Suppose we need the mean nearest-neighbour distance of BaTiO3 (cubic perovskite) to be 2.159 Å, within 0.001 Å. We find the shear strain between [001] and [110] that achieves this by calculating with r2SCAN in VASP at one setting after another. Keep in mind that the search is limited to the settings 0, +1.5, +3 and +4.5 %, because runs can only be carried out at these.

To start, we try +1.5 %, which gives 2.161 Å.

We are above the target. To learn which way to go, we need a second run, and at +4.5 % it gives 2.156 Å.

A straight line through the last two runs reaches the target at about +2.7 %. The nearest available setting is +3 %, which gives 2.159 Å.

The value is within the tolerance, which completes the search after three runs.

To see the runs side by side, the table below gives each of them in the order it was carried out.

| strain (%) | mean nearest-neighbour distance (Å) |
|---|---|
| 1.5 | 2.161 |
| 4.5 | 2.156 |
| 3 | 2.159 |